Finding the strain along [100] under uniaxial stress at which CoCu (C2/m) reaches a target uniaxial stress

Using MEAM in LAMMPS, I look for the strain along [100] under uniaxial stress at which CoCu (C2/m) reaches a uniaxial stress of -3.328 GPa, within 0.300 GPa. I can run calculations only at the following settings: -1.6, -0.8, +0.8 and +1.6 %.

I start at +0.8 % and obtain 1.469 GPa.

The value so far is too high. Since more stretching needs more tensile stress, I moved to -1.6 %, which gives -3.248 GPa. That is within the tolerance, so the search ends here.